For NbV2C3 (P-3m1), we want the share of C replaced by B at which its formation energy equals -0.4622 eV/atom within 0.0002 eV/atom. Runs with RPBE in the unnamed plane-wave code settle this. The settings available for the runs were 0, 33.3, 66.7 and 100 %, and no others.

At 100 %, the first calculation gives -0.4617 eV/atom. Because the starting setting was already at the edge of the range, a result that is too high leaves the search with only one direction to move in. Trying 66.7 % next gives -0.4621 eV/atom. Since the result now agrees with the target within the tolerance, no further runs are needed.